### Screening crystals of the WC type for a chosen density

Among 11 crystals of the WC type, we look for a density of 7.6 g/cm³ within 0.3 g/cm³. Candidates are run one after another, with PET-OMat-S in UPET.

We already have the mean atomic mass for each crystal, listed below.

| candidate | mean atomic mass (u) |
|---|---|
| WGe | 128 |
| AlRu | 64 |
| WSi | 106 |
| TaC | 96 |
| AgIr | 150 |
| ZnPt | 130 |
| ZrSe | 85 |
| CoAg | 83 |
| GaN | 42 |
| WC | 98 |
| NbCu | 78 |

For crystals of the WC type, those with a higher mean atomic mass mostly have a higher density. We use this to choose the next candidate.

We start with TaC, which gives 13.8 g/cm³. This is too high, so we pick a crystal with a lower mean atomic mass: GaN, at 42 u. It gives 6.8 g/cm³. Too low. Next is AlRu, whose mean atomic mass is higher, at 64 u. The result is 7.5 g/cm³. This crystal fits, and the search is done after three runs.